Which of 14 crystals of space group P4/mmm has a Young's modulus of 127.29 GPa, within 9.00 GPa? We calculate the Young's modulus one candidate at a time with MACE-MPA-0 in MACE 0.3.16.

The candidates and their mean nearest-neighbour distances, known from earlier calculations, are listed below.

```
candidate   mean nearest-neighbour distance (Å)
Co2PdRuSi8                               2.3436
FeNi5PdRe                                2.5570
LiAgBrCl                                 2.8050
Sr2NbBiO6                                2.2565
HfMoSi4                                  2.6001
Mg2ZnSnO4                                2.2565
VNiPt                                    2.4181
Rb2TaNbO6                                2.2091
MgTiPd2                                  2.7409
FeSn2                                    2.7532
AlPb2SbO6                                2.1237
ZnNiRu2                                  2.6075
WSeO6                                    1.8739
Ba3ZnP2Te                                2.8665
```

Earlier results for crystals of space group P4/mmm show that those with a larger mean nearest-neighbour distance mostly have a lower Young's modulus, and this guided the choice of candidates.

The first candidate is VNiPt, whose Young's modulus comes out as 61.30 GPa. Since the result lies below the target, we turn to a crystal with a smaller mean nearest-neighbour distance, namely Rb2TaNbO6 (2.2091 Å), which yields 276.88 GPa. A straight line through the last two results puts the target at a mean nearest-neighbour distance of about 2.3541 Å. Of the remaining candidates, Co2PdRuSi8 comes closest (2.3436 Å), and it gives 112.99 GPa. The value falls short of the target, so the next candidate has a smaller mean nearest-neighbour distance. This is Sr2NbBiO6, with 2.2565 Å, and it gives 128.75 GPa. This is the crystal that was sought, and the search ends here.